# Finding a target density among crystals that contain lead

Goal: among 13 crystals that contain lead, one with a density of 6.7 g/cm³, within 0.3 g/cm³. I run PBEsol in VASP on the candidates one after the other. Known beforehand for all candidates: the mean atomic mass, as follows.

```
candidate       structure  mean atomic mass (u)
Cd3Pt3Pb2            Pmm2                   167
CdHg3Pb2Te4Se2         Cm                   150
K2GePbO4               C2                    53
La6ZnPbC2          P4/mmm                   113
Pb5P                  R32                   178
InAu2Sn2Pb            R3m                   159
Y2AlSi2Pb            C2/m                    78
Li2PbBiSb            P4mm                   110
Zr2HfPb3O9           Cmmm                    75
SnPb3O              Pm-3m                   151
ZrTi2Pb3O9         P4/mmm                    64
ZrAl2PbO6            Imm2                    45
IrPb               P6/mmm                   200
```

Previous results for crystals that contain lead link a higher mean atomic mass with a higher density in most cases, and I choose the next candidate with that in mind.

For InAu2Sn2Pb, the first candidate, the result is 10.5 g/cm³.

The result is above the target, so I picked Y2AlSi2Pb, with a lower mean atomic mass of 78 u. Result: 6.1 g/cm³.

That is too low, so next is a crystal with a higher mean atomic mass: Li2PbBiSb, at 110 u. It gives 6.6 g/cm³.

Close enough to 6.7 g/cm³. This is the one.